**Determination of the share of Br replaced by Cl at which CsPbBr3 (cubic perovskite) attains a specified volume per atom**

The aim is a volume per atom of 39.8 Å³ (tolerance 0.3 Å³) for CsPbBr3 (cubic perovskite), to be reached by adjusting the share of Br replaced by Cl. All runs are carried out with GPAW at the PBEsol level. The available settings are restricted to 0, 33.3, 50, 83.3 and 100 %.

Starting at 100 %, the calculation yields 35.3 Å³.
At the outermost setting used in the first run, the value came out too low, which leaves only the settings on one side. Of these, 50 % is taken next and gives 37.8 Å³.
From a straight line through the two latest points, the target is expected at about 10 %. A run at 0 %, the nearest possible setting, gives 40.4 Å³.
Between 0 % and 50 % the target must be crossed, so 33.3 % is taken next, with the result 38.7 Å³.
A setting that meets the tolerance is not found. The target, 39.8 Å³, is bracketed by the results for the neighbouring settings 0 % and 33.3 %. The closer of these is 0 %, which gives 40.4 Å³. An estimate of about 12 % for the setting that would reach the target is obtained by linear interpolation.